The aim here is to find the biaxial strain in the (0001) plane at which W2Se3S (P3m1) has a band gap of 0.864 eV, to within 0.005 eV, using r2SCAN+SOC in VASP. Before these calculations, all structures were relaxed with PBE+D3(BJ). The calculations are limited to a fixed set of settings, namely -0.75, 0, +0.75 and +1.5 %.

We start at +0.75 %, which gives 0.836 eV.

That falls short of the target, but with one point we cannot say which way to move. A run at −0.75 % gives 0.864 eV.

This meets the tolerance, and the search ends here, having taken two runs in total.